We looked for a crystal among 15 crystals of space group I-4 that contain tellurium whose elastic constant C33 is 11 GPa, with a tolerance of 2 GPa. Each candidate was calculated in turn with PBEsol in the unnamed plane-wave code. Here are the formation energies of all the candidates, as found in earlier calculations.

```
candidate   formation energy (eV/atom)
GaCuHg2Te4                      -0.190
LiIn2AgTe4                      -0.400
ZnAu2GeTe4                      -0.085
GaInHgTe4                       -0.260
BeCu2GeTe4                      -0.126
CaIn2Te4                        -0.573
LiAl2AgTe4                      -0.483
MnGaInTe4                       -0.187
MgZnCd2Te4                      -0.491
MgGa2Te4                        -0.437
AlAgSiTe4                       -0.189
MgGaInTe4                       -0.439
BeTeO4                          -1.395
CaGaInTe4                       -0.595
LiAgB2Te4                        0.004
```

Our choice was guided by earlier results for crystals of space group I-4 that contain tellurium, where those with a higher formation energy mostly also have a higher elastic constant C33. The first candidate is AlAgSiTe4, and its elastic constant C33 comes out as 51 GPa. Since this is too high, the next candidate should have a lower formation energy. We chose CaIn2Te4 (-0.573 eV/atom) and got 12 GPa. That is close enough, so this is the one.